The effective electron mass of crystals of 5 elements and the choice of a crystal

Which of 15 crystals of 5 elements reaches an effective electron mass of 0.88 mₑ, within 0.07 mₑ? Each candidate is calculated in turn with LDA in SIESTA 5.4.2.

For each candidate the minimum direct gap is known from earlier calculations and appears in the following table.

| candidate | structure | minimum direct gap (eV) |
|---|---|---|
| Y2AlGa2InN6 | P1 | 2.5 |
| KBaZrNbO6 | F-43m | 2.2 |
| NaIn2CuTe2Se2 | C2 | 0.3 |
| Mg2Cd2TeSeS2 | Amm2 | 1.1 |
| Na2MgSnSe3S | Cm | 1.0 |
| ZrSi2GeSn2N8 | Pm | 1.6 |
| Na6Cr2BrClO8 | P4mm | 2.8 |
| TiZnCu2Se2S2 | Fmm2 | 0.6 |
| NaZnCO3F | P-6m2 | 2.3 |
| Mg3Zn3TeSe3S2 | P31m | 1.8 |
| Cr2Ag6BrClO8 | P4mm | 1.3 |
| Cd2Pb2TeSeS2 | Amm2 | 0.8 |
| ZrHfTiSiO8 | P2 | 2.7 |
| CaCu2SnSe3S | Cm | 0.5 |
| Zn2Cd2TeSeS2 | Amm2 | 0.7 |

For crystals of 5 elements, earlier results show that a larger minimum direct gap mostly goes with a larger effective electron mass, and this guides the choice. Starting with Cd2Pb2TeSeS2, the result is 0.36 mₑ. The result is too low, which points to a larger minimum direct gap. The next candidate is therefore ZrSi2GeSn2N8, with a minimum direct gap of 1.6 eV, and it gives 0.32 mₑ. The rule of thumb fails for ZrSi2GeSn2N8, whose result moved away from the target, so more than the minimum direct gap is at work. The search goes on. Since the result is too low, NaZnCO3F is taken next, with its larger minimum direct gap of 2.3 eV. It gives 0.43 mₑ. Since the result is too low, Na6Cr2BrClO8 is taken next, with its larger minimum direct gap of 2.8 eV. It gives 2.28 mₑ. A straight line through the last two results puts the target at a minimum direct gap of about 2.4 eV. Of the crystals left, Y2AlGa2InN6 comes nearest, at 2.5 eV, and gives 0.43 mₑ. Drawn through the last two results, a straight line meets the target at a minimum direct gap of about 2.6 eV. Nearest among those left is ZrHfTiSiO8, at 2.7 eV. It yields 0.92 mₑ. With this value inside the tolerance, the search is complete after six runs.